## Strain along [001] under uniaxial stress as a route to a target volume per atom in MnCoNi6 (Pmm2)

At what strain along [001] under uniaxial stress does the volume per atom of MnCoNi6 (Pmm2) reach 11.208 Å³ within 0.005 Å³? Runs with MEAM in LAMMPS settle this. Calculations are available only at -0.75, 0, +0.75 and +1.5 %, so the answer must be chosen from these settings.

Starting at +1.5 % gives 11.242 Å³. Because stretching a crystal usually gives it more volume, a value that is too high calls for a move to 0 %. That setting gives 11.171 Å³. A straight line through the last two runs reaches the target near +0.78 %. The nearest available setting, +0.75 %, gives 11.206 Å³. This meets the target of 11.208 Å³ within the tolerance, and no further runs are needed.

For reference, the runs described above are listed below in the order of execution.

| strain (%) | volume per atom (Å³) |
|---|---|
| 1.5 | 11.242 |
| 0 | 11.171 |
| 0.75 | 11.206 |